To identify which of 11 crystals of space group P4/mmm that contain antimony reaches a bulk modulus of 54 GPa within 3 GPa, the bulk modulus is calculated candidate by candidate with SevenNet-l3i5 as implemented in SevenNet 0.13.0.

For each candidate, the formation energy obtained in earlier calculations is given in the table below.

```
candidate	formation energy (eV/atom)
Sr2SbCl	-1.599
Cu6SnSb	0.052
Ba2GaSbO6	-2.126
Sr2NbSbO6	-2.325
ScAlSb2	-0.400
GaAlSb2	0.017
CsLaSb2O7	-1.935
Ba2ScSbO6	-2.588
K2TaSbO6	-2.101
YCd4SbO4	-1.232
Ba2AlSbO6	-2.377
```

For crystals of space group P4/mmm that contain antimony, it is known from earlier results that the bulk modulus is mostly lower where the formation energy is higher. This relation served as a guide in the search. For YCd4SbO4, the first crystal calculated, the bulk modulus comes out as 70 GPa. The result lies above the target. Accordingly, ScAlSb2, whose formation energy of -0.400 eV/atom is higher, is calculated next and gives 53 GPa. This crystal is therefore the one that was sought, and the search was concluded after two runs.